# Finding the strain along [001] under uniaxial stress that gives Ba2HfO4 (I4/mmm) a target volume per atom

For Ba2HfO4 (I4/mmm), we look for the strain along [001] under uniaxial stress at which the volume per atom comes to 16.84 Å³ within 0.01 Å³. All runs use PET-OMat-S and are done in UPET. Runs can be done at -3, -2, -1 and 0 %, but not at any setting in between or beyond.

We start at −2 % and get 16.92 Å³. The current result is too high. Given that stretching a crystal usually gives it more volume, the setting −3 % is the sensible next step, and it yields 16.84 Å³. That meets the target of 16.84 Å³. The search is complete after two runs.